For ZrC (rock salt), the share of Zr replaced by Hf is adjusted until the calculated entropy at 298 K lies within 0.2 J/(K·mol of atoms) of 19.4 J/(K·mol of atoms). All runs use PBEsol in VASP 6.6.1. Runs can be performed at 0, 25, 50, 75 and 100 %, and at no other setting.

The search begins at 75 %, where the value obtained is 18.6 J/(K·mol of atoms). Since the result lies below the target and one run fixes no direction, a further run is made at 25 %. It yields 17.1 J/(K·mol of atoms). The last step went the wrong way, so the next run is at 100 %, on the other side. It gives 19.4 J/(K·mol of atoms). The deviation from 19.4 J/(K·mol of atoms) is within the tolerance. The search is complete after three runs.